This search covers 8 films that contain carbon and looks for a work function of 4.1 eV within 0.1 eV, using r2SCAN+rVV10 as implemented in the unnamed plane-wave code for one candidate after another.

The following table collects the mean nearest-neighbour distance of the candidates from earlier calculations.

```
candidate,crystal structure,film,mean nearest-neighbour distance (Å)
SiGe2Pb3C6(10-10),P31m,15.6 Å,1.9901
Ti2BC(100),P2_1/m,8.7 Å,2.0099
TaWC(11-20),P3m1,7.7 Å,2.0963
Zr2TaSiC4(11-20),P3m1,8.5 Å,2.0042
Hf2TiC3(110),I4/mmm,9.1 Å,2.1974
Si2Pb3C(100),I-4m2,4.1 Å,2.4221
SiC2(11-20),P3m1,7.3 Å,1.6625
Si3PbC4(11-20),P3m1,4.9 Å,1.8151
```

For films that contain carbon, earlier results show a work function that is mostly smaller where the mean nearest-neighbour distance is larger. We let this guide which candidate to try. First up is SiGe2Pb3C6(10-10), with a result of 4.9 eV. Too high. The next candidate is TaWC(11-20), with a larger mean nearest-neighbour distance of 2.0963 Å, and it gives 4.0 eV. That is within the tolerance, so this is the crystal we were looking for.